## Matching a wanted density within crystals that contain tin

We search 9 crystals that contain tin for a density of 4.1 g/cm³, allowing 0.3 g/cm³. The density of each candidate is computed separately with PBEsol in the unnamed plane-wave code. We start from the mean atomic mass of each candidate, already available and shown below.

```
candidate            mean atomic mass (u)
HgSn2 (fluorite)                    146.0
SiGe2Sn (Pmn2_1)                     73.0
SnSeO4 (Pnma)                        43.6
Rh7Sn (Fm-3m)                       104.9
Ti2Si3SnO12 (P1)                     27.3
SnPb6S7 (R-3m)                      113.3
CuAuPd2Sn2 (P-3m1)                  118.5
InPd4Sn2Sb (I4/mmm)                 112.5
MgCd3SiSnO8 (R3m)                    45.5
```

For crystals that contain tin, earlier results link a higher mean atomic mass to a higher density in most cases. Candidates are picked with this in mind.

The first result, for SnPb6S7, is 7.4 g/cm³. Too high. The next choice is SiGe2Sn, whose mean atomic mass of 73.0 u is lower, and its result is 4.9 g/cm³. To bring the value down, the next candidate has a lower mean atomic mass. This is SnSeO4 at 43.6 u, giving 4.7 g/cm³. Since the value is above the target, we turn to Ti2Si3SnO12, with a lower mean atomic mass of 27.3 u. It returns 2.9 g/cm³. Status: no match found. The rule guiding the search, together with the results so far, puts the required mean atomic mass between 27.3 u and 43.6 u. None of the candidates not yet computed lies there. Closest result: SnSeO4, with 4.7 g/cm³.